**Finding the biaxial strain in the (010) plane that gives HfPtSi2 (Pmc2_1) the volume per atom we want**

At what biaxial strain in the (010) plane does the volume per atom of HfPtSi2 (Pmc2_1) reach 15.953 Å³, to within 0.030 Å³? In this example we answer that question with PET-OMat-S calculations in UPET 0.3.1. Only the following settings are available for the runs: -3.6, -2.4, -1.2 and 0 %.

Starting at 0 %, we obtain 16.607 Å³. So far the value is too high. Since stretching a crystal usually gives it more volume, the next setting to try is -2.4 %, which gives 16.159 Å³. A straight line through the last two runs reaches the target at about -3.5 %. The nearest setting available is -3.6 %, which gives 15.949 Å³. That falls within the tolerance, and the search is complete.